We want to know at what biaxial strain in the (001) plane the birefringence of Ga2TeS2 (I4_1md) comes to -0.109, give or take 0.003. To find out, we run PBEsol in VASP. Runs can only be done at the following settings: 0, +1.2, +2.4 and +3.6 %.

The first setting is 0 %, which gives -0.088. The first run used the setting at one end of the range, and its result was already too high. That leaves only the settings on one side, so the next run uses +2.4 %, which gives -0.118.

Drawing a straight line through the last two results, the target lies near +1.7 %. The nearest available setting, +1.2 %, gives -0.103. No available setting hits the target. The settings +1.2 % and +2.4 % are neighbours, and -0.109 falls between their results without either coming close enough. The best we have is +1.2 %, which gives -0.103. Interpolating linearly between them, the target would be reached at about +1.7 %.

Below is the full list of runs, kept in the order in which they were made.

| strain (%) | birefringence, extraordinary less ordinary index |
|---|---|
| 0 | −0.088 |
| 2.4 | −0.118 |
| 1.2 | −0.103 |